## Crystals that contain barium screened for band gap

We look for a band gap of 2.971 eV, within 0.100 eV, among 9 crystals that contain barium. Each candidate gets its own WC calculation in GPAW. These calculations start from structures already relaxed with PBEsol.

The following table gives the mean atomic mass, known in advance, for all candidates:

```
candidate  structure  mean atomic mass (u)
Ba2NiPtO6       P3m1                    62
Ba2NbBiO6     P4/mmm                    67
Ba2RuSnO6      Fm-3m                    59
BaPb            Cmcm                   172
BaZnC2O6        R-3m                    32
BaSrZr2O6       Pmm2                    50
Ba2TaBiO6        R-3                    76
BaPd2Bi2      P4/mmm                   154
Ba2TaGaO6      Fm-3m                    62
```

Among crystals that contain barium, those with a higher mean atomic mass mostly have a smaller band gap. We use this trend to choose the next candidate.

The search begins with BaPb. The result is 0.000 eV.

The result is below the target, so we pick a crystal with a lower mean atomic mass. This is Ba2NbBiO6, with 67 u. It yields 0.000 eV.

This is too low. The next candidate should have a lower mean atomic mass. BaZnC2O6, at 32 u, gives 3.021 eV.

Its result lies within the tolerance of the target value, 2.971 eV. This crystal is the one sought.